Using PBE+D3(BJ) in VASP, we searched for the pressure that brings the density of Ti2CS2 (I4/mmm) to 3.84 g/cm³, with a tolerance of 0.02 g/cm³. Only the settings 0, 2, 4, 6 and 8 GPa were available for runs, and no values between them have been computed.

At 0 GPa, the first calculation returned 3.45 g/cm³. The value obtained so far was too low, and since pressure raises the density, the search moved to 2 GPa, which gave 3.60 g/cm³. A linear estimate from the latest two points places the target at roughly 5.2 GPa, and the run at the nearest setting, 6 GPa, returned 3.83 g/cm³. This lies within the tolerance, so the search ended here after three runs.

For reference, every run mentioned above is collected in the following table in the order it was carried out.

| pressure (GPa) | density (g/cm³) |
|---|---|
| 0 | 3.45 |
| 2 | 3.60 |
| 6 | 3.83 |